Finding a crystal with a chosen band gap among crystals that contain tin

Which of 13 crystals that contain tin has a band gap of 2.0 eV, within 0.1 eV? I calculate the band gap candidate by candidate with SCAN in VASP. For the structures, I used those obtained earlier by relaxation with PBEsol. The table lists the known mean atomic mass of each candidate.

| candidate | structure | mean atomic mass (u) |
|---|---|---|
| RuSnPb2O6 | I4/m | 73.0 |
| ZrSnPb2O6 | I4mm | 72.0 |
| AuPtGe5Sn3 | P1 | 111.1 |
| Ti2SnPb3O9 | Pmm2 | 65.3 |
| Si5SnC6 | P3m1 | 27.6 |
| Zn2CdSnO4 | Pm | 53.2 |
| Sn2SeS3 | R-3m | 68.8 |
| Sr2TiSnO6 | I4/m | 43.8 |
| BaCa2Sn3O9 | P4/mmm | 47.8 |
| SiGeSnPb | P-4m2 | 106.7 |
| CuAg2Sn | Pmn2_1 | 99.5 |
| AlAg2Sn | P-6m2 | 90.4 |
| Si10Ge5Sn | P1 | 47.7 |

I guide the choice by a trend seen in earlier results for crystals that contain tin: those with a higher mean atomic mass mostly have a smaller band gap.

The first candidate is Zn2CdSnO4, which gives 1.4 eV.

The last value is too low. I continue with Sr2TiSnO6, whose mean atomic mass of 43.8 u is lower, and get 3.5 eV.

A straight line through the last two results puts the target at a mean atomic mass of about 50.5 u. Among the remaining candidates, BaCa2Sn3O9 comes nearest (47.8 u). It gives 2.0 eV.

The result is close enough to 2.0 eV, so this crystal is my answer.